In this search, the setting that changes is the biaxial strain in the (100) plane, and the goal is a density of 7.05 g/cm³ for CdHgTeS (P2), within 0.02 g/cm³. All runs use PET-OMat-S in UPET 0.3.1. The calculations can only be carried out at a fixed set of settings, namely -1.5, 0, +1.5 and +3 %.

The first run, at 0 %, gives 6.93 g/cm³. The value so far is too low. Since stretching a crystal usually lowers its density, the next setting to try is −1.5 %, on the side this points to. It gives 7.04 g/cm³. At −1.5 % we get 7.04 g/cm³, close enough to 7.05 g/cm³. The search is complete after two runs.